Al2Pt (antifluorite): search over biaxial strain in the (110) plane for a target volume per atom

Using r2SCAN in the unnamed plane-wave code, I vary the biaxial strain in the (110) plane until the volume per atom of Al2Pt (antifluorite) is 17.56 Å³ to within 0.02 Å³. For this, I am restricted to runs at 0, +1.5, +3 and +4.5 %.

First setting tried: 0 %. Result: 17.15 Å³.

The current value is too low, and stretching a crystal usually gives it more volume. That points me to +1.5 %, which came out at 17.35 Å³.

The last two runs, joined by a straight line, point to about +3.1 %. The closest I can take is +3 %, which gives 17.47 Å³.

Drawing a straight line through the last two points puts the target near +4.1 %. At +4.5 %, the nearest available, the result is 17.56 Å³.

Close enough to 17.56 Å³. Search done.